Using GPAW 26.7.0 and HSE06@PBE, we look for the biaxial strain in the (001) plane at which the calculated band gap of SiO2 (C2) equals 7.356 eV, allowing a deviation of 0.010 eV. The crystal structures used here had been relaxed beforehand with PBE. You are limited to the settings 0, +1, +2 and +3 %, and no runs can be made at values in between.

At +1 %, where we start, the calculation gives 7.438 eV. The value lies above the target. Since one run does not show the direction, we try 0 % next, which gives 7.473 eV.

If we draw a straight line through the two most recent results, it meets the target near +3.3 %. We therefore run at +3 %, the closest setting we can use, and get 7.322 eV. A straight line through the last two runs reaches the target at about +2.3 %. The nearest available setting is +2 %, and it gives 7.388 eV. No available setting meets the target of 7.356 eV. It lies between the results for the neighbouring settings +2 % and +3 %, yet both miss it by more than the tolerance allows. Of these, +2 % comes closest with 7.388 eV, while linear interpolation between them places the target at roughly +2.5 %.